Task: find the share of Zr replaced by Hf at which ZrO2 (P2_1/c) has a volume per atom of 11.990 Å³, give or take 0.010 Å³. Each run uses PBE in the unnamed plane-wave code. Bear in mind that the runs are limited to 0, 25, 50, 75 and 100 %.

Run one, at 100 %, returns 11.828 Å³. Starting at an extreme setting gave a value that was too low. Only one direction is now open. The next run uses 50 % and returns 11.922 Å³.

A straight line through the last two runs reaches the target at about 14 %. The nearest setting available is 25 %. It gives 11.971 Å³. We have not gone far enough. The next run is at 0 %, a step further on. It returns 12.020 Å³. The search ends without a match. Results for the neighbouring settings 0 % and 25 % bracket 11.990 Å³, but neither is close enough. We keep 25 %, which gives 11.971 Å³. A straight line between them meets the target near 15 %.